Goal: among 11 point defects in crystals that contain lanthanum, one with a substitution energy of 5.2 eV, within 0.2 eV. Candidates run one by one with PBE in VASP 6.6.1.

From earlier calculations, the candidates have the following distances to the site's neighbours.

| candidate | crystal structure | defect | mean distance to neighbours (Å) |
|---|---|---|---|
| La3Sn | Cu3Au type | Bi-doped, cell of 32 atoms | 3.599 |
| La4BiSb3 | Pm-3m | Te-doped, cell of 32 atoms | 3.296 |
| LaLuO3 | P3m1 | Sc-doped, cell of 30 atoms | 2.074 |
| La2AlGaO6 | R-3 | Hg-doped, cell of 40 atoms | 2.238 |
| LaC2 | I4/mmm | Ce-doped, cell of 24 atoms | 2.766 |
| La3Si2 | P4/mbm | Sr-doped, cell of 30 atoms | 3.277 |
| LaYScAlO6 | R3 | Sr-doped, cell of 40 atoms | 2.450 |
| La3Y | P6_3/mmc | Ca-doped, cell of 24 atoms | 3.794 |
| LaBO3 | P2_1/m | N-doped, cell of 30 atoms | 1.420 |
| BaLaGaO4 | P2_12_12_1 | Ge-doped, cell of 28 atoms | 1.917 |
| Sr2LaFeO6 | R-3 | Na-doped, cell of 30 atoms | 2.552 |

Earlier results for point defects in crystals that contain lanthanum show that those with a larger distance to the site's neighbours mostly have a lower substitution energy. This guides the choice. The first candidate, Bi-doped La3Sn, gives -0.1 eV. The result is too low, so Sc-doped LaLuO3 follows, its distance to the site's neighbours smaller at 2.074 Å. Result 0.6 eV. The value lies below the target, and a candidate with a smaller distance to the site's neighbours is taken: N-doped LaBO3 (1.420 Å), which gives 5.2 eV. This is the crystal sought, found after three runs.